Which crystal to pick among scandium vacancies for a target defect formation energy

Among 10 scandium vacancies, the task is to find one with a defect formation energy of 11.35 eV, within 0.30 eV. Candidates were run with MACE-MPA-0 in MACE, one by one. Below, each candidate is listed with its maximum shift of a host atom as found in earlier calculations.

<table>
<tr><th>candidate</th><th>crystal structure</th><th>defect</th><th>max. shift of a host atom (Å)</th></tr>
<tr><td>Sc2Si2O7</td><td>C2/m</td><td>Sc vacancy, cell of 32 atoms</td><td>0.687</td></tr>
<tr><td>ScAlN2</td><td>P-4m2</td><td>Sc vacancy, cell of 31 atoms</td><td>0.278</td></tr>
<tr><td>Sc2MnSe4</td><td>spinel</td><td>Sc vacancy, cell of 27 atoms</td><td>0.237</td></tr>
<tr><td>Sc3AlGaN5</td><td>Cm</td><td>Sc vacancy (site 2 of 3), cell of 29 atoms</td><td>0.168</td></tr>
<tr><td>YSc3AlN5</td><td>Cm</td><td>Sc vacancy (site 1 of 3), cell of 49 atoms</td><td>0.224</td></tr>
<tr><td>ThSc3As4</td><td>Pm-3m</td><td>Sc vacancy, cell of 31 atoms</td><td>0.087</td></tr>
<tr><td>Sc5InN6</td><td>Cmmm</td><td>Sc vacancy (site 1 of 3), cell of 23 atoms</td><td>0.166</td></tr>
<tr><td>YScAlN3</td><td>C2/m</td><td>Sc vacancy (site 1 of 2), cell of 35 atoms</td><td>0.167</td></tr>
<tr><td>Sc2PBr3</td><td>P4/mmm</td><td>Sc vacancy, cell of 23 atoms</td><td>0.166</td></tr>
<tr><td>LaSc2GaO6</td><td>R3</td><td>Sc vacancy (site 2 of 2), cell of 39 atoms</td><td>0.367</td></tr>
</table>

Earlier results for scandium vacancies show that those with a larger maximum shift of a host atom mostly have a higher defect formation energy. This guides the choice of the next candidate.

Starting with the Sc vacancy in ThSc3As4, the calculated defect formation energy is 3.55 eV. Since the value is too low, the next candidate should have a larger maximum shift of a host atom. That is the Sc vacancy in Sc2Si2O7, at 0.687 Å, and it yields 13.39 eV. The result lies above the target. We therefore moved to a smaller maximum shift of a host atom and tried the Sc vacancy in LaSc2GaO6 (0.367 Å), which gives 11.29 eV. The search is finished: this is the crystal that was sought, found after three runs.